For AlSb (zinc blende), the shear strain between [001] and [110] that gives a band gap of 0.888 eV within 0.030 eV is determined with PBE, using VASP. Calculations can be carried out at 0, +1.8, +3.6 and +5.4 % and at no other settings.

The initial calculation is performed at 0 % and yields 1.221 eV. The first run was made at one end of the available settings, and its value was too high. Only settings on one side remain, so +1.8 % was run next. It gave 1.049 eV. A straight-line estimate through the last two points gives about +3.5 %. The nearest available setting is +3.6 %, and it yields 0.879 eV. With this, 0.888 eV is reached within the tolerance, and no further setting is tried.